At which strain along [001] under uniaxial stress does the minimum direct gap of MgZn2Se3 (Imm2) reach 2.988 eV, within 0.010 eV? This section answers the question with GLLB-SC calculations in GPAW 26.7.0. Note the two steps: the structures were relaxed with r2SCAN, and the properties were calculated afterwards with a different method. The runs can only be made at the following settings: 0, +1.5, +3 and +4.5 %.

The search begins with a run at +4.5 %, which gives 2.905 eV. The first run was made at an extreme setting, and the result was below the target. This leaves settings on one side only. We therefore try +3 % next and obtain 2.965 eV. The value moved toward the target, though not far enough. So we continue to +1.5 %, which gives 3.019 eV. The target 2.988 eV lies between the results for +1.5 % and +3 %, which are neighbouring settings, but neither result is within the tolerance. The closest is +3 %, with 2.965 eV. A straight line between the two results reaches the target at about +2.4 %.